At which biaxial strain in the (001) plane does Ta5Nb2Ru7 (P4/mmm) reach a density of states near the Fermi level of 1.143 states/eV per atom, within 0.020 states/eV per atom? PBEsol calculations in GPAW answer this. Runs can be made at 0, +1.5, +3 and +4.5 % only.

The run at 0 % comes out at 0.839 states/eV per atom. Since the first run, at an end setting, already gave a value that is too low, only one side is left. Next: +3 %, giving 1.024 states/eV per atom. A straight line through the last two runs reaches the target near +4.9 %. The nearest available setting, +4.5 %, gives 1.148 states/eV per atom. This meets the target: +4.5 % gives 1.148 states/eV per atom, after three runs.